You vary the shear strain between [100] and [001] for AlGaSbP (I2_12_12_1) until its minimum direct gap comes to 0.311 eV within 0.010 eV. The calculations run in SIESTA with PBEsol. All calculations use geometries relaxed beforehand with PBE. For this task, you pick your runs from 0, +1.8, +3.6 and +5.4 % and from nothing else.

The search begins at 0 %, which gives 0.400 eV. The first value is too high, and the setting behind it already lies at the edge of the range. The remaining candidates all lie on one side, and +1.8 % comes next. It yields 0.384 eV. The value moved toward the target but did not reach it. You continue to +5.4 % and get 0.279 eV. A straight line through the last two runs reaches the target at about +4.3 %. The nearest available setting is +3.6 %, which gives 0.340 eV. No setting reaches the target of 0.311 eV. The neighbouring settings +3.6 % and +5.4 % give results on either side of it, but neither lies within the tolerance. The closer one is +3.6 %, with 0.340 eV. A straight line between the two results crosses the target at about +4.5 %.